### A search over crystals of space group P-1 for a set maximum zone-centre phonon frequency without LO shift

This example searches among 12 crystals of space group P-1. The goal is a maximum zone-centre phonon frequency without LO shift of 1860.31 cm⁻¹, within 70.00 cm⁻¹. Each run calculates one candidate with PET-OMAD-S in UPET.

The mean atomic mass of each candidate is already known. It is listed below.

| candidate | mean atomic mass (u) |
|---|---|
| La3GeI5 | 125 |
| HfWO4 | 71 |
| V4AgBiO12 | 40 |
| ReSb4 | 135 |
| RuAs4 | 80 |
| WSe3 | 105 |
| TaVSe5 | 90 |
| RuSb4 | 118 |
| CaC2 | 21 |
| V2AlGaO8 | 27 |
| Tl2SnSe3 | 127 |
| SrC2 | 37 |

To choose, we look at earlier results for crystals of space group P-1. There, a lower maximum zone-centre phonon frequency without LO shift mostly goes with a higher mean atomic mass.

First we calculate V4AgBiO12. This gives 961.42 cm⁻¹.

The result lies below the target. So we turn to CaC2, which has a lower mean atomic mass of 21 u. Its value is 1858.27 cm⁻¹.

This crystal is the one we were looking for.